This entry searches 12 crystals of space group Imm2 for a maximum zone-centre phonon frequency without LO shift of 840.44 cm⁻¹, within 20.00 cm⁻¹. Each candidate is calculated in turn with PBEsol in the unnamed plane-wave code. Below is the mean nearest-neighbour distance for every candidate. These values were calculated earlier.

```
candidate,mean nearest-neighbour distance (Å)
Al5Sb2As3,2.50
Hf3Ge3N8,1.97
ScAu7Pt,2.81
LuYIn2O6,2.12
HfTaVC3,2.17
HfSiGeSnO8,1.87
HfTaWC3,2.21
LuYGa2O6,2.01
LuYAl2O6,1.95
Ga2InSbAs2,2.52
Si2Ge3Sn,2.43
Be4PbSe4S,2.27
```

Among crystals of space group Imm2, those with a larger mean nearest-neighbour distance mostly have a lower maximum zone-centre phonon frequency without LO shift. The search uses this as a guide.

Al5Sb2As3 is calculated first. It gives 351.24 cm⁻¹.

The value falls short. Moving to a smaller mean nearest-neighbour distance, the next candidate is HfSiGeSnO8 (1.87 Å). It gives 830.64 cm⁻¹.

This crystal is the one sought. The search ends.